For PbBr2 (single layer), the biaxial strain in its plane giving a mean nearest-neighbour distance of 3.057 Å within 0.002 Å is located with PBEsol calculations in GPAW 26.7.0. Calculations are available only at 0, +1.2, +2.4 and +4.8 %.

The calculation at +2.4 % comes first and gives 3.040 Å. Because stretching a crystal usually moves its atoms apart, a value that is too low calls for +4.8 %. This gives 3.056 Å. This lies within tolerance, so the search stops after two runs.